## Search among crystals of three elements for a given volume per atom

Among 11 crystals of three elements, one is sought whose volume per atom lies within 0.6 Å³ of 20.4 Å³. The volume per atom is obtained candidate by candidate from rev-vdW-DF2 calculations in VASP 6.6.1.

The known mean atomic masses of the candidates are as follows.

<table>
<tr><th>candidate</th><th>structure</th><th>mean atomic mass (u)</th></tr>
<tr><td>B2TeC</td><td>P3m1</td><td>40.3</td></tr>
<tr><td>CrReO6</td><td>P2_1/m</td><td>41.8</td></tr>
<tr><td>SiPb2C</td><td>P-6m2</td><td>113.6</td></tr>
<tr><td>Al2In3Sb5</td><td>I-4m2</td><td>100.7</td></tr>
<tr><td>Nb3WTe8</td><td>Imm2</td><td>123.6</td></tr>
<tr><td>NbMoTe4</td><td>P-6m2</td><td>116.5</td></tr>
<tr><td>Sn2H2Se</td><td>C2/m</td><td>63.7</td></tr>
<tr><td>NiSb2F12</td><td>P-1</td><td>35.3</td></tr>
<tr><td>GeTeSe</td><td>P-3m1</td><td>93.1</td></tr>
<tr><td>SiSnN2</td><td>P-6m2</td><td>43.7</td></tr>
<tr><td>VMo3S8</td><td>P-6m2</td><td>49.6</td></tr>
</table>

The choice is guided by earlier results for crystals of three elements, in which a higher mean atomic mass is mostly accompanied by a larger volume per atom. Starting with SiSnN2, one obtains 14.5 Å³. The value lies below the target, so Sn2H2Se, whose mean atomic mass of 63.7 u is higher, is calculated next, giving 20.7 Å³. As the value meets the target of 20.4 Å³ within the tolerance, the search ends with this crystal.